The question for GaS (R3m) is at which strain along [0001] under uniaxial stress its minimum direct gap reaches 1.81 eV, within 0.01 eV. We answer it with PBEsol+D3(BJ) calculations in SIESTA 5.4.2. The available settings are 0, +1.2, +2.4 and +3.6 %, and any answer must come from this list.

A first run at 0 % yields 1.71 eV. The first run already used the setting at the end of the range, and its value came out too low. Only settings on one side remain, so the next run used +2.4 %, which gave 1.91 eV.

A linear estimate from the two most recent runs gives about +1.2 %. The nearest available setting is +1.2 %, which yields 1.81 eV. This result is inside the tolerance, so the search is complete.